For ZrMoN2 (P-6m2), the question is what biaxial strain in the (0001) plane gives a mean nearest-neighbour distance of 2.207 Å, within 0.001 Å. Runs at different settings were calculated in VASP 6.6.1 with PBEsol. It should be kept in mind that runs are possible only at 0, +0.5, +1 and +1.5 %.

At 0 %, the first calculation gives 2.192 Å. At this stage the value is too low. Since stretching a crystal usually moves its atoms apart, the search moved to +1 %, and the calculation there gave 2.202 Å. The last two results suggest, using a straight line, that the target lies at about +1.50 %. The run at +1.5 %, the nearest available setting, gives 2.207 Å. With this value inside the tolerance, the search is finished.